This search looks for the strain along [001] under uniaxial stress that gives HfCrFe2 (P4/mmm) a maximum zone-centre phonon frequency without LO shift of 282.49 cm⁻¹, within 0.40 cm⁻¹. All runs use PBEsol in VASP. Calculations can be done for -3.6, -2.4, -1.2 and 0 % and for no other settings.

The search starts at 0 %, which gives 278.56 cm⁻¹. An extreme setting was used for the first run. The value it gave was too low. The search can only move one way from there. -2.4 % came next. It gave 285.72 cm⁻¹. The last two points on a straight line give about -1.3 % for the target. The run goes to -1.2 %, the nearest option, and gives 282.22 cm⁻¹. The target was 282.49 cm⁻¹. This result is within the tolerance. No further runs are needed.